At which pressure does the density of H2C4SN (P2_1/c) come to 1.87 g/cm³, within a tolerance of 0.02 g/cm³? To answer this, a series of rVV10 calculations was run in the unnamed code. Calculations are available only at 0, 1.5, 3, 4.5 and 6 GPa, so the answer can be given only in terms of these settings.

The search begins at 0 GPa, where the calculation yields 1.74 g/cm³. It is established that pressure raises the density. As the value found up to this point is too low, the search continued at 3 GPa, where the calculation gave 1.97 g/cm³. A linear estimate from the two latest runs gives about 1.7 GPa for the target, and the nearest available setting, 1.5 GPa, produces 1.87 g/cm³. This lies within the tolerance of the target, and the search therefore ends here.